For HgTe (zinc blende), I want the share of Te replaced by S that puts the bulk modulus at 49.8 GPa, within 0.9 GPa. The runs use LDA in CP2K. The available settings are 0, 25, 50, 75 and 100 %, and I have no runs between them.

At 50 %, the first result is 54.5 GPa. The result lies above the target, but the direction is not yet clear from one run, so I try 25 %. That gives 50.1 GPa. That is close enough to the target of 49.8 GPa, and the search ends here.